The goal is to find which of 13 tin-doped crystals has a substitution energy of 1.31 eV, within 0.20 eV. The substitution energy is calculated with MACE-MPA-0 in MACE 0.3.16, one candidate at a time. The next table shows one value per candidate. It is the distance to the site's neighbours, taken from earlier calculations.

| candidate | crystal structure | defect | mean distance to neighbours (Å) |
|---|---|---|---|
| VCo2Si6 | P-3m1 | Sn-doped, cell of 36 atoms | 2.712 |
| Sc3InN4 | I4/mmm | Sn-doped, cell of 32 atoms | 2.251 |
| Al2GaP3 | Cm | Sn-doped, cell of 24 atoms | 2.531 |
| Sr2TiTaO6 | P4/mmm | Sn-doped, cell of 40 atoms | 2.052 |
| Al2GaN3 | P3m1 | Sn-doped, cell of 24 atoms | 2.083 |
| AlInS3 | R3c | Sn-doped, cell of 30 atoms | 2.615 |
| Li6PtPb2 | P-62m | Sn-doped, cell of 27 atoms | 2.962 |
| Al5Ga3As8 | P3m1 | Sn-doped, cell of 48 atoms | 2.631 |
| GeTe | R3m | Sn-doped, cell of 54 atoms | 3.157 |
| TiPt3 | Cu3Au type | Sn-doped, cell of 32 atoms | 2.836 |
| In2Ge2O7 | Fd-3m | Sn-doped, cell of 44 atoms | 2.087 |
| Al3In2AsP4 | R3m | Sn-doped, cell of 40 atoms | 2.555 |
| WSiGe | I4mm | Sn-doped, cell of 27 atoms | 2.759 |

We use a trend to guide the search. For tin-doped crystals, earlier results link a larger distance to the site's neighbours to a lower substitution energy in most cases.

The first candidate is Sn-doped Li6PtPb2. Its substitution energy comes out as -0.29 eV.

Since the value is too low, the search moves to a smaller distance to the site's neighbours. The next candidate is Sn-doped AlInS3, with 2.615 Å. It gives 0.69 eV.

The result falls short of the target. The next crystal needs a smaller distance to the site's neighbours. Sn-doped Al2GaP3 fits this with 2.531 Å. Its result is 1.41 eV.

The result lies within the tolerance. This crystal is the answer, found after three runs.